Which of these 8 films that contain zinc has an electron affinity of 4.266 eV, to within 0.020 eV? We work through them one at a time with LDA in CP2K. The crystal structures were relaxed beforehand with PBEsol, not with the method used for these values. The following table collects the band gap of the candidates from earlier calculations.

| candidate | crystal structure | film | band gap (eV) |
|---|---|---|---|
| Zn5Se2S3(100) | C2 | 8.6 Å | 1.403 |
| Zn3Hg2S5(11-20) | R3m | 7.8 Å | 1.452 |
| Mg4ZnO5(100) | C2/m | 4.3 Å | 0.372 |
| ZnS(11-20) | P6_3mc | 9.5 Å | 2.468 |
| Zn3CdHgSe5(100) | Imm2 | 4.1 Å | 1.768 |
| Zn2HgTe3(11-20) | P3m1 | 8.8 Å | 1.373 |
| Zn5Te3S2(11-20) | R3m | 6.1 Å | 1.718 |
| Mg3ZnO4(11-20) | R-3m | 6.0 Å | 1.290 |

To pick candidates we lean on earlier results for films that contain zinc: those with a larger band gap mostly have a smaller electron affinity.

We begin with ZnS(11-20) and obtain 3.687 eV.

Too low. The next candidate is Zn5Se2S3(100), with a smaller band gap of 1.403 eV, and it gives 4.278 eV.

That is within the tolerance, so this is the crystal we were looking for.